**Target band gap of ScInN2 (P-3m1): determination of the strain along [0001] under uniaxial stress**

At which strain along [0001] under uniaxial stress does the band gap of ScInN2 (P-3m1) reach 0.84 eV, within 0.01 eV? Calculations with revTPSS in VASP 6.6.1 answer this. All calculations use structures relaxed earlier with PBE. The choice of setting is restricted to -2.4, -1.2, 0 and +1.2 %.

First run: 0 %, with 0.75 eV. Too low. One run gives no direction, so a second is made at -1.2 %: 0.80 eV. The last two runs, joined by a straight line, reach the target at about -2.2 %. The run at -2.4 %, the nearest setting, yields 0.86 eV. Between the neighbouring settings -2.4 % and -1.2 %, the results pass the target 0.84 eV without either coming within the tolerance. Setting -2.4 % comes closest, with 0.86 eV. By linear interpolation the target would be reached at about -2.0 %.